### Yb (fcc): finding the volume per atom that gives a chosen pressure

We seek the volume per atom at which the pressure of Yb (fcc) comes to -0.8 GPa, within 0.2 GPa. Each run is a calculation with PBEsol in VASP 6.6.1. Calculations can be run only at the settings 32.523, 35.611, 40.436 and 42.071 Å³.

The first run, at 42.071 Å³, gives -3.7 GPa. The current value is too low. Since a smaller volume means a higher pressure, the setting should move accordingly. The next run uses 40.436 Å³. Its value is -3.6 GPa. The target is still ahead. The next setting, 35.611 Å³, gives -2.0 GPa. By a linear estimate, the target lies at about 32.0 Å³. The closest setting we can use is 32.523 Å³, which gives -0.7 GPa. This meets the target of -0.8 GPa within the tolerance. The search stops after four runs.